The question for SrAl4 (I4/mmm) is at which thickness of a film with (100) faces its density of states near the Fermi level reaches 0.52 states/eV per atom, within 0.01 states/eV per atom. We are answering it with r2SCAN calculations in GPAW. Runs are only possible at 6.6, 8.8, 11 and 13.2 Å.

We started at 11 Å and got 0.33 states/eV per atom. That is too low, and one run doesn't tell us which way to go, so we tried 13.2 Å next. It gives 0.27 states/eV per atom. Wrong direction. Switching to the other side, at 8.8 Å, we get 0.38 states/eV per atom. Since the last step was in the right direction but too short, we pushed on to 6.6 Å, which gives 0.52 states/eV per atom. That is within the tolerance, so the search ends here after four runs.